Searching sheets that contain tin for a target ionisation energy

We search 11 sheets that contain tin for an ionisation energy of 7.31 eV within 0.04 eV, calculating each candidate separately with HSE06@PBE in GPAW 26.7.0. Before these calculations, we relax all crystal structures with r2SCAN+D3(BJ).

Earlier calculations give the band gap of each candidate, listed below.

| candidate | form | band gap (eV) |
|---|---|---|
| HfSn3S8 | single layer | 1.9 |
| Sn4TeSe4S3 | single layer | 1.3 |
| PtSnS4 | single layer | 2.1 |
| ZrSn3S8 | 2 layers | 1.8 |
| SnSe2 | 4 layers | 1.3 |
| PtSnSe2S2 | 3 layers | 1.6 |
| SnS2 | 4 layers | 2.4 |
| SnO2 | single layer | 4.4 |
| Hf2SnS6 | single layer | 2.0 |
| PtSn2S6 | single layer | 2.3 |
| ZrSn2S6 | single layer | 1.9 |

In earlier results, sheets that contain tin whose band gap is larger mostly show an ionisation energy that is higher. The choice of candidates relies on this. For PtSnSe2S2, the first candidate, the calculation yields 6.22 eV. Too low, so we choose SnS2, whose band gap is larger at 2.4 eV. Its result is 7.30 eV. With this result inside the tolerance, the search is complete.